Goal: find which of 10 films that contain aluminium has a band gap of 0.4 eV, within 0.1 eV. We calculate the band gap one candidate at a time with PBEsol in VASP.

The table lists the mean nearest-neighbour distance of every candidate, taken from earlier calculations.

```
candidate	crystal structure	film	mean nearest-neighbour distance (Å)
Al2GaCo2(11-20)	P3m1	4.0 Å	2.39
AlAs(001)	Pa-3	3.5 Å	2.41
Al3GaO6(11-20)	R-3	9.7 Å	1.82
Al3Ni2(0001)	P-3m1	4.9 Å	2.42
AlNi(110)	CsCl type	18.2 Å	2.46
LaYAl4Ge4(11-20)	–	8 Å, Y at the surface	2.63
Al2PN(11-20)	R3m	3.4 Å	1.93
AlGaAsN(11-20)	P3m1	5.4 Å	2.00
Al2In4Au3(111)	–	11 Å, Al at the surface	2.78
AlIn2N3(100)	Cmc2_1	5.1 Å	1.97
```

Among films that contain aluminium, a larger mean nearest-neighbour distance mostly goes with a smaller band gap, according to earlier results. The search uses this to pick candidates. First candidate: Al2In4Au3(111). Its band gap comes out at 0.0 eV. Too low. We pick LaYAl4Ge4(11-20) with a smaller mean nearest-neighbour distance of 2.63 Å and obtain 0.0 eV. The result lies below the target. Next is AlNi(110), whose mean nearest-neighbour distance is smaller (2.46 Å), and it yields 0.0 eV. That is too low, so we move to a crystal with a smaller mean nearest-neighbour distance: Al2GaCo2(11-20), at 2.39 Å. It gives 0.0 eV. Since the value is too low, we try AlGaAsN(11-20), which has a smaller mean nearest-neighbour distance (2.00 Å). Result: 0.5 eV. That settles it. This crystal is the one sought, found after five runs.